**Setting the longitudinal speed of sound of SnS2 (Fd-3m) through the share of S replaced by Se**

This section determines, by calculation with PET-MAD-S 1.6 in UPET, the share of S replaced by Se that gives SnS2 (Fd-3m) a longitudinal speed of sound of 4.14 km/s to within 0.05 km/s. At settings other than 0, 25, 50, 87.5 and 100 %, no runs could be done.

Starting at 100 %, one obtains 3.49 km/s. At the outermost setting the first result falls short of the target. The remaining candidates all lie on one side of it, so 87.5 % follows, with the result 3.57 km/s.

The last step went in the right direction but not far enough. The next run is at 50 %, further along, and gives 3.89 km/s. By a linear estimate based on the last two runs, the target lies at about 21 %. The next run is therefore at 25 %, with the result 4.15 km/s. At 25 % the value is 4.15 km/s, which satisfies the target. In all, four runs were required.